On the pressure required for a given lattice parameter c of CaC2 (I4/mmm)

For CaC2 (I4/mmm), the pressure is sought at which the lattice parameter c equals 6.1487 Å within a tolerance of 0.0100 Å. The calculations are done with PBEsol in VASP. Only the settings 0, 5, 10 and 15 GPa are available for the runs.

A first run is made at 15 GPa. It gives 6.1174 Å.

With the value too low, the choice of the next setting follows from physics: pressure usually shortens the lattice parameters. The run at 10 GPa gives 6.1818 Å.

The search ends without a setting that reaches 6.1487 Å within the tolerance. Between the neighbouring settings 10 GPa and 15 GPa the target is crossed, but neither result is close enough. Of the two, 15 GPa comes closest with 6.1174 Å. Interpolating linearly gives about 12.6 GPa.